We looked for a crystal with an elastic constant C44 of 34.45 GPa, within 2.00 GPa, among 13 crystals that contain magnesium. Each candidate was calculated in turn with PW91 in SIESTA. The table below lists the volume per atom of the candidates, taken from earlier calculations.

```
candidate	structure	volume per atom (Å³)
KMgP	P4/nmm	25.517
Mg2SeS	R3m	25.453
MgSiP2	I-42d	21.579
MgW2	cubic Laves	18.364
MgGeN2	R3m	12.596
Mg3TeSeS	P3m1	28.429
LiMg	CsCl type	20.268
MgAg	CsCl type	18.363
MgHg2N2	P-3m1	14.498
KMgBi	P4/nmm	34.518
KMgSb	P4/nmm	32.631
KMgAs	P4/nmm	27.599
Li2MgPb	P6_3/mmc	23.418
```

Earlier results for crystals that contain magnesium had shown that those with a larger volume per atom mostly had a lower elastic constant C44, and this guided the choice. The first candidate was MgAg, whose elastic constant C44 came out at 51.91 GPa. The value lay above the target. The next candidate therefore had a larger volume per atom: Li2MgPb, with 23.418 Å³, which gave 13.54 GPa. A linear estimate from the last two results placed the target near a volume per atom of 20.663 Å³. The closest remaining candidate was LiMg, with 20.268 Å³, which gave 34.92 GPa. This crystal matched the target, and the search was complete after three runs.